**Selection of crystals that contain molybdenum by mean nearest-neighbour distance**

Which of 9 crystals that contain molybdenum has a mean nearest-neighbour distance of 2.747 Å, within a tolerance of 0.030 Å? To answer this, the mean nearest-neighbour distance is computed for each candidate in turn with PET-OMAD-S in UPET. The table below gives the mean atomic mass, known in advance, for every candidate.

```
candidate,structure,mean atomic mass (u)
Ni3Mo,Pmmn,68
TaW2Mo,P4/mmm,161
Sr2MoO4,I4/mmm,48
NbW2Mo2Si10,Fmmm,62
Mo2AsP,P-6m2,74
VMoC2,P4/mmm,43
Mo2O3,R-3c,48
VMoC2,R-3m,43
NbMo3,P4/mmm,95
```

Prior results for crystals that contain molybdenum suggest that the mean nearest-neighbour distance is mostly larger where the mean atomic mass is higher, and the search makes use of this relation.

1. The search begins with VMoC2 (R-3m), for which the calculation gives 2.095 Å.
2. The value lies below the target. The next candidate is therefore NbMo3, with a higher mean atomic mass of 95 u, and its calculation yields 2.730 Å.

The value lies within the tolerance of the target, and the crystal sought has been identified after two runs.